Crystals of four elements: screening by maximum zone-centre phonon frequency without LO shift

The maximum zone-centre phonon frequency without LO shift of 10 crystals of four elements is calculated one candidate at a time, with MACE-MPA-0+D3(BJ) in MACE, until one comes within 20 cm⁻¹ of 1208 cm⁻¹. The table below lists the mean nearest-neighbour distance of each candidate as obtained in earlier calculations.

\begin{tabular}{lr}
\hline
candidate & mean nearest-neighbour distance (Å) \\
\hline
ZrZnAl2N4 (Pm) & 1.9255 \\
BaTiAl2O6 (I-42m) & 1.9809 \\
NaHf2BiO6 (I-42m) & 2.1628 \\
Al2GaInSe6 (R3) & 2.5321 \\
Cs2Sn2I3Br3 (Pmmm) & 3.2028 \\
Rb2TaNbO6 (Pm) & 2.1147 \\
MgZnPbS3 (Imm2) & 2.5548 \\
BeCdSeS (P3m1) & 2.2375 \\
CsLuS2O8 (C2/m) & 1.6828 \\
Be4CdTe4S (Imm2) & 2.3524 \\
\hline
\end{tabular}

The choice was guided by a trend found in earlier results for crystals of four elements: where the mean nearest-neighbour distance is larger, the maximum zone-centre phonon frequency without LO shift is mostly lower.

The search begins with Al2GaInSe6, which gives 275 cm⁻¹.

To raise the result, a candidate with a smaller mean nearest-neighbour distance is selected: ZrZnAl2N4 (1.9255 Å), giving 727 cm⁻¹.

This result is too low, so a crystal with a smaller mean nearest-neighbour distance is taken next: CsLuS2O8, with 1.6828 Å. It gives 1218 cm⁻¹.

As the result lies within the tolerance, the search ended with this crystal.